## A target minimum direct gap among crystals of two elements

Question: which of 11 crystals of two elements has a minimum direct gap of 2.174 eV, within 0.090 eV? The minimum direct gap is calculated with vdW-DF-C09 in SIESTA, one candidate at a time.

Each candidate's mean atomic mass, known in advance, is given below.

| candidate | structure | mean atomic mass (u) |
|---|---|---|
| ZnS | Cmcm | 48.72 |
| GaCl | R-3m | 52.59 |
| TiO2 | I4_1/amd | 26.62 |
| RuO4 | C2/c | 33.01 |
| Li2Se | antifluorite | 30.95 |
| WO3 | P6/mmm | 57.96 |
| HfS2 | CdI2 type | 80.87 |
| ZnTe | zinc blende | 96.49 |
| Li2O | Pn-3m | 9.96 |
| TiO2 | P2_1/c | 26.62 |
| CaH2 | Pnma | 14.03 |

For crystals of two elements, a higher mean atomic mass has mostly gone with a smaller minimum direct gap in earlier results, and the choice follows this.

1. The first candidate is TiO2 (I4_1/amd). Its minimum direct gap comes out as 2.423 eV.
2. The result is above the target. A higher mean atomic mass is needed, so RuO4 (33.01 u) comes next and gives 2.182 eV.

With this result the target 2.174 eV is met, and this crystal is the answer.